Identification among crystals that contain aluminium of a crystal with a given electronic permittivity

The question addressed here is which of 11 crystals that contain aluminium reaches an electronic permittivity of 5.5, with a tolerance of 0.2. It is answered by calculating the electronic permittivity with r2SCAN+D3(BJ) in the unnamed code, candidate by candidate. For each candidate, the band gap is available from earlier work and appears in the table below.

| candidate | band gap (eV) |
|---|---|
| AlAgO2 (P3m1) | 1.757 |
| AlGa2Ag3O6 (C2/m) | 1.425 |
| AlSb (wurtzite) | 1.427 |
| YAl3O6 (R3) | 5.937 |
| Al3AsP2 (P3m1) | 1.681 |
| ScAlO3 (R3c) | 5.275 |
| AlAgSe2 (P3m1) | 1.528 |
| Al2GaAg3O6 (C2/m) | 1.679 |
| GaAlN2 (P3m1) | 3.464 |
| AlP (wurtzite) | 2.290 |
| LuYAl2O6 (Imm2) | 5.143 |

Among crystals that contain aluminium, earlier results indicate that a larger band gap mostly goes with a lower electronic permittivity. The choice of candidates follows this trend.

AlAgO2 is taken as the starting candidate, and its electronic permittivity is found to be 5.0. Too low. The search turns to AlGa2Ag3O6, whose band gap of 1.425 eV is smaller, and finds 5.5. This crystal therefore meets the target of 5.5 within the tolerance and is the one sought.